We calculate the formation energy of 8 crystals of space group P-3m1 that contain tin one by one with PBEsol in SIESTA until one reaches 0.049 eV/atom within 0.010 eV/atom. Previous calculations already determine the mean nearest-neighbour distance for every candidate, which the table summarises.

```
candidate,mean nearest-neighbour distance (Å)
Cd2SnSe3,2.87
NiAuSn2,2.63
NiCuSn2,2.56
BaGa3Sn2,2.98
NiPdSn2,2.62
NiAgSn2,2.63
Ge3Sn,2.52
CuPd5Sn6,2.70
```

Earlier results for crystals of space group P-3m1 that contain tin show that those with a larger mean nearest-neighbour distance mostly have a lower formation energy. This guides the choice of candidates.

We begin with NiPdSn2, which gives -0.339 eV/atom. To bring the result up, we take a crystal with a smaller mean nearest-neighbour distance, namely Ge3Sn at 2.52 Å. Its result is 0.050 eV/atom. The value lies within the tolerance, so this is the crystal in question and no further candidates need checking.